The mean nearest-neighbour distance of SiC (R3m) depends on the pressure. Target: 1.807 Å, tolerance 0.001 Å. Each run is a PET-MAD-S 1.6 calculation in UPET. Runs are possible at 0, 3, 6 and 9 GPa only.

Start at 0 GPa. Result: 1.814 Å. It is known that pressure usually brings the atoms closer together. The value is too high, so 3 GPa is the next setting. It gives 1.807 Å. The result is close enough to 1.807 Å. The search ends here, after two runs.